**Finding the shear strain between [001] and [110] that gives Nb3Sn (Cu3Au type) its desired mean nearest-neighbour distance**

The aim here is to find the shear strain between [001] and [110] at which Nb3Sn (Cu3Au type) attains a mean nearest-neighbour distance of 2.958 Å, to within 0.002 Å. The answer comes from calculations with PET-MAD-S 1.6, run in UPET 0.3.1. Calculations are available only at the following settings: 0, +1.2, +2.4 and +3.6 %.

An initial run is made at +1.2 %, and it gives 2.970 Å.

This is too high, and a single run does not show which way to go, so a second run is made at +2.4 %. It gives 2.958 Å. With this result inside the tolerance, the search is complete after two runs.